### Which of the crystals that contain strontium has the volume per atom we want

The goal is to find, among 13 crystals that contain strontium, one with a volume per atom of 34.60 Å³ to within 0.80 Å³. We compute the volume per atom candidate by candidate, using r2SCAN in VASP. What we have to start with is the mean atomic mass of each one:

```
candidate	structure	mean atomic mass (u)
Ba2SrCaAg4Bi4	C2/m	139.15
BaSrTiSnO6	F-43m	48.75
Ba2SrHfTi2O9	Cmmm	52.03
SrCa2Te3	P-3m1	91.76
SrZrO3	R-3c	45.37
SrPtGe3	I4mm	100.12
Sr3HfTiO7	I4mm	50.10
BaSrHN	Cm	59.99
SrSeS	Cmme	66.22
BaSr4	R-3m	97.56
Sr2AlPd2	Fdd2	83.01
SrCu7O12	Im-3	36.22
SrAl2Si2	P-3m1	39.55
```

Going by earlier results for crystals that contain strontium, those whose mean atomic mass is higher mostly have a volume per atom that is larger. That steers the next pick.

Starting with SrZrO3, we get a volume per atom of 13.99 Å³. Below the target. Next is SrCa2Te3, whose mean atomic mass is higher at 91.76 u, giving 34.28 Å³. That matches 34.60 Å³, so the search ends here after two runs.